This search addresses the biaxial strain in the (001) plane at which SnO2 (P4_2/mnm) attains a band gap of 1.16 eV (tolerance 0.01 eV), using ABINIT at the revPBE level. The geometries used here were obtained from an earlier relaxation with PBEsol. The search was confined to the discrete settings -1, 0, +1 and +2 %.

At 0 %, a value of 1.06 eV is obtained.

Being too low, this value is followed by a second run at +2 %, which is needed to determine the direction of change and gives 0.90 eV.

From a straight line through the two most recent results, the target is expected at about −1.2 %. At −1 %, the nearest available setting, 1.16 eV is obtained.

The tolerance is therefore satisfied, and the search was completed after three runs.

The calculations described above are collected below, ordered as they were performed.

```
strain (%)  band gap (eV)
0                    1.06
2                    0.90
−1                   1.16
```